SrIrPb2O6 (Fm-3m): finding the pressure that gives the wanted mean nearest-neighbour distance

We want the mean nearest-neighbour distance of SrIrPb2O6 (Fm-3m) to be 2.1448 Å, give or take 0.0020 Å. The setting we change is the pressure. Each run is a PBEsol calculation in VASP. Keep the available settings in mind. They are 0, 3, 6, 9 and 12 GPa, and nothing in between.

Our first setting is 0 GPa. It gives 2.1572 Å. The last value was too high. Since pressure usually brings the atoms closer together, the right move is toward 3 GPa. The result there is 2.1444 Å. The search ends here, after two runs, since this result meets the target within the tolerance.